**Finding the pressure that gives NaF (rock salt) a chosen density**

At which pressure does the density of NaF (rock salt) reach 3.062 g/cm³, within 0.010 g/cm³? Calculations with PET-OMAD-S+D3(BJ) in UPET answer this. Runs are possible at 0, 1.5, 3 and 4.5 GPa, and not at any setting in between.

A first run is made at 0 GPa. It gives 2.906 g/cm³.
It is known that pressure raises the density. As the value obtained so far is too low, the search moves to 1.5 GPa, and the result there is 2.986 g/cm³.
Drawing a straight line through the two latest points puts the target at roughly 2.9 GPa. At 3 GPa, the nearest available setting, the result is 3.058 g/cm³.
This meets the target of 3.062 g/cm³ within the tolerance, and no further runs are needed.